Using MACE-MPA-0 in MACE, we calculate the longitudinal speed of sound of 13 crystals of four elements one after the other until one of them comes within 0.100 km/s of 6.030 km/s. Earlier calculations provide the volume per atom of every candidate, as summarized in the following table.

\begin{tabular}{lr}
\hline
candidate & volume per atom (Å³) \\
\hline
MnFeCo2Ni4 (P-4m2) & 11.339 \\
Zr4VCr2N7 (C2/m) & 10.871 \\
NaLiAl2O4 (Pc) & 11.859 \\
Mg2Fe3Co3C2 (P-4m2) & 11.047 \\
EuRh2SiAs (Cmcm) & 18.033 \\
ZrTaIr2Si2 (Pmn2\_1) & 15.535 \\
Nb2WCN2 (P3m1) & 10.739 \\
ZrHf2NbN4 (Pmm2) & 11.692 \\
Sc8GaInN10 (P-1) & 11.436 \\
LiGaNiCl6 (P-31c) & 19.774 \\
La2ZrTiO7 (Cmc2\_1) & 14.103 \\
Al3InAs2N2 (P3m1) & 17.584 \\
Co2Pt2Si3Ge (Pm) & 13.846 \\
\hline
\end{tabular}

In crystals of four elements, as earlier results show, the longitudinal speed of sound mostly decreases as the volume per atom becomes larger. This served as our guide in the search.

First we calculate EuRh2SiAs and obtain 4.216 km/s. The last result falls short, so we go to Co2Pt2Si3Ge, where the volume per atom is smaller (13.846 Å³). The calculation gives 5.329 km/s. A straight-line estimate through the latest two results gives a volume per atom of about 11.209 Å³. Of the candidates not yet calculated, MnFeCo2Ni4 lies nearest, at 11.339 Å³, and yields 6.099 km/s. This is the crystal we were looking for, so the search ends here.